A target minimum direct gap among crystals of space group C222_1

The aim is to find which of 11 crystals of space group C222_1 has a minimum direct gap of 1.17 eV, within 0.10 eV. The minimum direct gap is calculated for one candidate at a time with PBEsol in GPAW.

Earlier calculations provide the mean nearest-neighbour distance of each candidate, as listed below.

| candidate | mean nearest-neighbour distance (Å) |
|---|---|
| K4ZnAs2 | 2.9105 |
| K4ZnSb2 | 3.0744 |
| SnO2 | 1.9312 |
| Na2ZnSnO4 | 2.0291 |
| Na2ZnPbO4 | 2.0484 |
| SnSiO4 | 1.6933 |
| K4ZnBi2 | 3.1433 |
| TiO2 | 1.8078 |
| K4ZnP2 | 2.8307 |
| Si3GeC2 | 1.9928 |
| SiCO4 | 1.4269 |

The next candidate was chosen using a trend from earlier results for crystals of space group C222_1: a larger mean nearest-neighbour distance mostly goes with a smaller minimum direct gap.

The first calculation, for K4ZnBi2, gives 0.50 eV. Too low, so a crystal with a smaller mean nearest-neighbour distance is tried: K4ZnAs2, at 2.9105 Å, which gives 0.89 eV. A straight line through the last two results suggests a mean nearest-neighbour distance near 2.7434 Å. Of those remaining, K4ZnP2 (2.8307 Å) is closest, and it gives 1.19 eV. The result for K4ZnP2, 1.19 eV, is close enough to 1.17 eV, and the search ends here.